### Finding the biaxial strain in the (0001) plane that gives MgSiN2 (R3m) a chosen mean nearest-neighbour distance

Our goal: tune the biaxial strain in the (0001) plane until the mean nearest-neighbour distance of MgSiN2 (R3m) comes to 1.789 Å, to within 0.002 Å. Each run is a SevenNet-0 calculation done in SevenNet. Keep in mind that runs are possible only at -1.5, 0, +1.5 and +3 %, and at no other setting.

A first run at +3 % gives 1.822 Å.

The value so far is too high. We know that stretching a crystal usually moves its atoms apart, so the next setting should be on the side this points to. That is +1.5 %, and it gives 1.811 Å.

Putting a straight line through the last two results puts the target at roughly −1.5 %. The closest setting is −1.5 %, and there we get 1.790 Å.

That is within the tolerance, and the search stops after three runs.

The table below lists every run from this section, in the order we ran them.

\begin{tabular}{lr}
\hline
strain (\%) & mean nearest-neighbour distance (Å) \\
\hline
3 & 1.822 \\
1.5 & 1.811 \\
-1.5 & 1.790 \\
\hline
\end{tabular}